The question here is which of 8 crystals that contain selenium has an effective hole mass of 0.18 mₑ, within 0.02 mₑ. The effective hole mass is calculated one candidate at a time with PBE+D2 in Quantum ESPRESSO. These calculations start from structures that had previously been relaxed with PBE+D3(BJ).

Earlier calculations provide the band gap for every candidate, as summarised below.

\begin{tabular}{lrr}
\hline
candidate & structure & band gap (eV) \\
\hline
In4Se3S & P3m1 & 0.38 \\
GaIn3Se3S & P3m1 & 0.47 \\
In2SeS & P-3m1 & 0.55 \\
GaInSe2 & R3m & 0.33 \\
Al4Se3S & P3m1 & 1.24 \\
MoSe2 & P6\_3/mmc & 0.73 \\
ScSbTeSe2 & R3m & 0.50 \\
Ga4Se3S & P3m1 & 0.93 \\
\hline
\end{tabular}

Earlier results for crystals that contain selenium show that those with a larger band gap mostly have a larger effective hole mass. This guides the choice of the next candidate. Starting with ScSbTeSe2, we obtain an effective hole mass of 0.56 mₑ. To bring the value down, we go to a smaller band gap. The candidate GaInSe2, at 0.33 eV, gives 0.12 mₑ. Following a straight line through the last two results, the target should lie near a band gap of 0.35 eV. The closest remaining candidate, In4Se3S at 0.38 eV, gives 0.14 mₑ. To bring the value up, we go to a larger band gap. The candidate GaIn3Se3S, at 0.47 eV, gives 0.16 mₑ. Since this is within the tolerance of the target, no further crystals need to be examined.